We are looking among 13 films that contain sodium for one with an ionisation energy of 2.3 eV, give or take 0.3 eV. Candidates are calculated one by one with HSE06@PBE in GPAW 26.7.0. The geometries were taken as relaxed with PBE, a different method from the one used for these results. From earlier calculations, the candidates have the following values of band gap:

```
candidate         crystal structure                     film  band gap (eV)
NaInF4(11-20)                  R-3m                    3.9 Å          6.916
KNa2I3(001)                       –  11 Å, Na at the surface          4.236
KNaGeF6(110)                  F-43m                   11.7 Å          7.581
NaC(110)                   I4_1/acd                    7.2 Å          4.561
Na2S(110)              antifluorite                    9.3 Å          3.187
Na2LiF3(10-10)                P-3m1                   11.0 Å          7.186
Na4H3F(110)                  P4/mmm                    9.6 Å          4.303
NaInO2(10-10)                  R-3m                    5.7 Å          2.090
Na3Li3Sb2(11-20)               P3m1                    7.6 Å          1.234
NaYO2(11-20)                   R-3m                    3.4 Å          4.054
Na2LiGaAs2(110)                Cmce                   13.9 Å          1.307
K2NaAlAs2(010)                 Ibam                   15.1 Å          1.300
NaLiC2(100)                    Imm2                    6.1 Å          4.453
```

Earlier work on films that contain sodium gives a useful rule of thumb: larger band gap, mostly higher ionisation energy. That is what steers the next pick.

Our first run is on KNa2I3(001), which gives 6.8 eV. That is too high, so we move to a crystal with a smaller band gap: K2NaAlAs2(010), at 1.300 eV. It gives 2.4 eV. That matches the target of 2.3 eV, and the search ends with this crystal.